Searching crystals of four elements for a target maximum zone-centre phonon frequency without LO shift

Among 10 crystals of four elements, we look for a maximum zone-centre phonon frequency without LO shift of 771.2 cm⁻¹, with a tolerance of 20.0 cm⁻¹. The maximum zone-centre phonon frequency without LO shift is calculated with MACE-MPA-0 in MACE, one crystal after another. Earlier calculations give the volume per atom for every candidate, as listed here.

\begin{tabular}{lr}
\hline
candidate & volume per atom (Å³) \\
\hline
K2MgSnO4 (F-43m) & 22.25 \\
MgTiAl2O6 (P4/mmm) & 9.55 \\
BaCa2PbO (P4/mmm) & 27.43 \\
Co2PdIrSi8 (P4/mmm) & 14.30 \\
Ti2Ta2Si3Ge (Pmm2) & 15.85 \\
GaCuW2O8 (P2) & 11.41 \\
Ca2TiSnO6 (Fm-3m) & 12.58 \\
LuScV2O8 (I-4m2) & 12.76 \\
Mg2CdSe2S (Imm2) & 26.81 \\
Ba3Zr2HfO9 (P4/mmm) & 15.24 \\
\hline
\end{tabular}

Earlier results for crystals of four elements show that those with a larger volume per atom mostly have a lower maximum zone-centre phonon frequency without LO shift. This guides the choice of candidates.

For Co2PdIrSi8, the first candidate, the maximum zone-centre phonon frequency without LO shift is 348.4 cm⁻¹.

We need a higher value, so we choose MgTiAl2O6 with its smaller volume per atom of 9.55 Å³. It gives 855.5 cm⁻¹.

A straight line through the last two points reaches the target at a volume per atom near 10.34 Å³. The best match left is GaCuW2O8, with a volume per atom of 11.41 Å³, which gives 783.0 cm⁻¹.

GaCuW2O8 gives 783.0 cm⁻¹, which meets the target. We needed three runs.